At which pressure does the mean nearest-neighbour distance of Zn2HgSn (F-43m) come to 2.958 Å within 0.003 Å? This was determined from a series of PBEsol calculations performed with GPAW 26.7.0. Runs are available at 0, 1, 2, 3 and 4 GPa and at no other settings.

The first run, at 0 GPa, gives 2.972 Å. The value obtained so far is too high. Since pressure usually brings the atoms closer together, the next run was made at 2 GPa, which gives 2.942 Å.

A straight line through the last two runs reaches the target at about 0.9 GPa. The nearest available setting is 1 GPa, which gives 2.956 Å. This meets the target within the tolerance, and the search is therefore complete.

A full record of the runs, in the order in which they were made, is given below.

```
pressure (GPa)  mean nearest-neighbour distance (Å)
0                                             2.972
2                                             2.942
1                                             2.956
```